Using PBEsol in VASP, we search for the biaxial strain in the (0001) plane that gives LaRu3Si2 (P6/mmm) a density of 8.621 g/cm³, within 0.009 g/cm³. At settings other than -2.4, -1.6, -0.8 and 0 %, no runs could be done.

At 0 %, the first calculation gives 8.445 g/cm³. Up to this point the value was too low. It is known that stretching a crystal usually lowers its density, so the search moved to -0.8 % and obtained 8.510 g/cm³. The last two runs give a linear estimate of about -2.17 %. The nearest setting to this is -2.4 %, where the result is 8.625 g/cm³. This meets the target within the tolerance, which ended the search.